Among 8 crystals of space group P4_122, one is sought whose maximum atomic spin moment is 2.78 μB, within 0.08 μB. Each candidate is calculated in turn, using PBE+U in VASP.

For each candidate, the volume per atom is already known from earlier calculations. The following table gives these values.

```
candidate  volume per atom (Å³)
NaCoIrO4                  11.84
MgHfNiO4                  11.80
LiFeCuF4                  13.23
MgNbCoO4                  11.63
MnZn2O4                   10.85
FeAg2F4                   15.69
CoCu2F4                   14.08
Ni2SeO4                   11.59
```

Earlier work on crystals of space group P4_122 gives a rule. A larger volume per atom mostly means a larger maximum atomic spin moment. The search follows this rule.

The first calculation is for MgNbCoO4. Its maximum atomic spin moment is 2.62 μB. This falls short of the target. The next crystal, MgHfNiO4, has a larger volume per atom of 11.80 Å³. Its result is 1.77 μB. The result for MgHfNiO4 moved away from the target. This goes against the rule of thumb. So the volume per atom is not all that counts. The search goes on. Since the value is below the target, the search moves to a crystal with a larger volume per atom, namely CoCu2F4 (14.08 Å³), which gives 2.79 μB. This is the crystal that was looked for. The search ends here.